The question was at which biaxial strain in the (0001) plane the density of W4Se5S3 (P3m1) came to 9.210 g/cm³, within 0.040 g/cm³. This was answered by PBE+D3(BJ) calculations in GPAW. Runs were possible only at -3, -1.5, 0, +1.5 and +3 %.

Run 1 was made at 0 % and gave 9.008 g/cm³.

Result too low. Because stretching a crystal usually lowers its density, the search moved to -1.5 %, which returned 9.234 g/cm³.

The search ended here, since the result was inside the tolerance. Total: two runs.

Interpolating between runs, exactly 9.210 g/cm³ would have been reached at about -1.34 %.